Which of the crystals that contain boron came closest to the wanted effective hole mass

Which of 12 crystals that contain boron had an effective hole mass of 0.190 mₑ, within 0.020 mₑ? To find out, we calculated the effective hole mass of one candidate at a time, using PBE in ABINIT 10.8.3.

The following table shows the band gap for each candidate, taken from earlier calculations.

<table>
<tr><th>candidate</th><th>band gap (eV)</th></tr>
<tr><td>GaIn2BN4 (Cm)</td><td>0.345</td></tr>
<tr><td>Al3BAs2P2 (Pmm2)</td><td>0.686</td></tr>
<tr><td>Al3GaB2P6 (Cm)</td><td>0.710</td></tr>
<tr><td>Ga2BP3 (Pm)</td><td>0.750</td></tr>
<tr><td>Al5Ga2BN8 (P3m1)</td><td>2.947</td></tr>
<tr><td>Al3BN4 (P3m1)</td><td>4.210</td></tr>
<tr><td>AlBSbP (P3m1)</td><td>0.684</td></tr>
<tr><td>AlGaInB3P3N3 (P3)</td><td>0.504</td></tr>
<tr><td>B6Sb (R-3m)</td><td>2.005</td></tr>
<tr><td>ScAlGaBP4 (P1)</td><td>0.858</td></tr>
<tr><td>Al2GaBN4 (Pm)</td><td>3.216</td></tr>
<tr><td>GaB3P4 (P-43m)</td><td>0.403</td></tr>
</table>

Our choice was guided by earlier results for crystals that contain boron. In those, a larger band gap had mostly come with a larger effective hole mass.

As the first candidate we took Ga2BP3. The result was 0.238 mₑ. Too high. We moved to a crystal with a smaller band gap and chose AlGaInB3P3N3, at 0.504 eV. Its result was 0.423 mₑ. With AlGaInB3P3N3 the value went the wrong way, even though the rule of thumb said otherwise. The band gap was clearly not the only factor. We kept searching. Since the value was too high, the next candidate needed a smaller band gap. We took GaIn2BN4 (0.345 eV), which gave 0.176 mₑ. Since this matched the target of 0.190 mₑ closely enough, we had found the crystal we wanted.